Biaxial strain in the (0001) plane and the minimum optical phonon frequency of YSi2 (P6/mmm)

Problem: determine the biaxial strain in the (0001) plane that gives YSi2 (P6/mmm) a minimum optical phonon frequency of 151.59 cm⁻¹ ± 1.00 cm⁻¹. Method: PBEsol, as run in VASP. Only the settings 0, +1, +2 and +3 % can be computed.

The first run, at 0 %, gives 136.71 cm⁻¹. An extreme setting was used first, and the value it produced is below the target. Because no setting lies further out, the search proceeds inward to +1 %, which gives 144.92 cm⁻¹. The last two results, joined by a straight line, meet the target at about +1.8 %. At +2 %, the available setting closest to this, the result is 151.61 cm⁻¹. This agrees with the target of 151.59 cm⁻¹ to within the tolerance, which ends the search after three runs.